The task is to find the biaxial strain in the (001) plane at which AgIO4 (I-42m) has a volume per atom of 16.33 Å³, within 0.02 Å³, using PBE+D3(BJ) in VASP 6.6.1. Calculations are available only at the following settings: 0, +0.8, +1.6 and +2.4 %.

Starting at 0 %, the value comes out as 16.09 Å³. The result is too low, and because stretching a crystal usually gives it more volume, the next setting is +0.8 %. It yields 16.19 Å³. A straight line through the two latest runs gives about +1.92 %. Rounded to the nearest setting, +1.6 %, the run yields 16.29 Å³. Moving further in the same direction, the run at +2.4 % gives 16.39 Å³. Neither +1.6 % nor +2.4 % gives a result within the tolerance, although the target of 16.33 Å³ lies between their results and no setting exists between them. The closer of the two is +1.6 %, with 16.29 Å³. Linear interpolation puts the target near +1.92 %.